We sought the biaxial strain in the (10-10) plane at which the volume per atom of GaP (wurtzite) reaches 19.488 Å³, within 0.060 Å³, using LDA calculations in GPAW. Runs can be carried out only at -2, -1, 0, +1 and +2 %, with no intermediate settings.

At 0 %, the initial run returns 20.056 Å³. So far the value is too high. It is known that stretching a crystal usually gives it more volume, and the search therefore continues with −1 %, for which we obtain 19.782 Å³. The linear estimate based on the last two runs is about −2.1 %, and the closest setting that can be used, −2 %, gives 19.514 Å³. This agrees with the target of 19.488 Å³ within the tolerance, and the search therefore ends here.